The lattice parameter a of CdCu2SnTe4 (I-42m) depends on the share of Te replaced by S, and the task is to find the setting at which it equals 8.053 Å within 0.050 Å. All calculations use PBEsol in the unnamed plane-wave code. It should be kept in mind that the runs are restricted to the settings 0, 12.5, 50, 75 and 100 %.

The first calculation, at 0 %, gives 8.761 Å. The search began at one of the two extreme settings, and the value obtained there was too high. This leaves only the settings on a single side as options, and 12.5 % was run next. It gave 8.643 Å. A linear estimate from the last two points puts the target at roughly 75 %. The next run is therefore made at 75 %, the nearest available setting, and gives 8.045 Å. This result lies close enough to the target, so no further runs are needed.

The runs discussed so far are summarised in the table below, which keeps the order in which they were performed.

```
share replaced (%)  a (Å)
0                   8.761
12.5                8.643
75                  8.045
```